The question was at which biaxial strain in the (001) plane the density of Nb3Si (I-4) would be 7.509 g/cm³, with a tolerance of 0.009 g/cm³. It was answered by runs with PBE in VASP. Only the settings -2.25, -1.5, -0.75 and 0 % were open to calculation.

Starting at 0 %, the calculation returned 7.451 g/cm³. -0.75 % was tried next and gave 7.513 g/cm³. It had been chosen because the value was too low and because stretching a crystal usually lowers its density. With this value inside the tolerance, the search was complete after two runs.